### A search over biaxial strain in the (001) plane for the wanted volume per atom of NbW2Mo2 (Cm)

Here is the question. At which biaxial strain in the (001) plane does the volume per atom of NbW2Mo2 (Cm) reach 16.740 Å³, within 0.040 Å³? We answer it with PET-MAD-S 1.6 calculations in UPET. Nothing between the listed points is computed. The available settings are 0, +1.2, +2.4 and +3.6 %.

We start at 0 %. The result is 16.233 Å³.

Right now we are too low. From physics, stretching a crystal usually gives it more volume. So the next run should use +2.4 %. That run gives 16.728 Å³. That result falls inside the tolerance. The search ends here, with two runs in total.